We look for the biaxial strain in its plane that gives GaSe (single layer) a minimum direct gap of 1.554 eV, within 0.020 eV. Each run is a PBEsol calculation in FLEUR. Before these calculations, the structures had been relaxed with r2SCAN. Runs were possible at a fixed set of settings only. These were 0, +0.75, +1.5 and +2.25 %.

At +1.5 %, the calculation gives 1.711 eV. The result is above the target. We need a second point to learn the direction. At +0.75 %, we get 1.870 eV. Fitting a straight line to the last two runs gives about +2.24 %. So the next run is at +2.25 %. It gives 1.562 eV. That is within the tolerance, and the search ends.